Among 13 films with (11-20) faces that contain selenium, one is sought whose ionisation energy equals 4.625 eV within 0.060 eV. The candidates are calculated one after the other with PBE in VASP.

Earlier calculations provide the mean nearest-neighbour distance for every candidate, as shown below.

| candidate | crystal structure | film | mean nearest-neighbour distance (Å) |
|---|---|---|---|
| ZnCdHgSe3(11-20) | P3m1 | 4.3 Å | 2.51 |
| Cd5Se4S(11-20) | R3m | 8.7 Å | 2.60 |
| MgPbTeSe(11-20) | R3m | 6.4 Å | 2.75 |
| Cd5SeS4(11-20) | R3m | 8.5 Å | 2.52 |
| ZnHg2SeS2(11-20) | P3m1 | 4.2 Å | 2.42 |
| Ge2SnTe2Se(11-20) | P3m1 | 6.3 Å | 2.68 |
| SnPb4Se5(11-20) | R-3m | 4.4 Å | 2.83 |
| MgZn4SeS4(11-20) | R3m | 7.8 Å | 2.33 |
| Mg3TeSeS(11-20) | P3m1 | 4.3 Å | 2.48 |
| Zn2TeSe(11-20) | P3m1 | 4.2 Å | 2.45 |
| GeSnTeSe(11-20) | R3m | 8.5 Å | 2.72 |
| MgZnSe2(11-20) | P3m1 | 10.4 Å | 2.48 |
| NaCrSe2(11-20) | R-3m | 7.6 Å | 2.58 |

The choice is guided by earlier results for films with (11-20) faces that contain selenium: where the mean nearest-neighbour distance is larger, the ionisation energy mostly takes a smaller value. Starting with ZnHg2SeS2(11-20), the calculated ionisation energy is 5.739 eV. As the value exceeds the target, the next candidate should have a larger mean nearest-neighbour distance. This is Ge2SnTe2Se(11-20), at 2.68 Å, which gives 4.844 eV. The last two results suggest, by a linear estimate, a mean nearest-neighbour distance of about 2.74 Å. MgPbTeSe(11-20) is closest among those left, at 2.75 Å. It yields 4.652 eV. This crystal therefore satisfies the condition, and the search ends after three runs.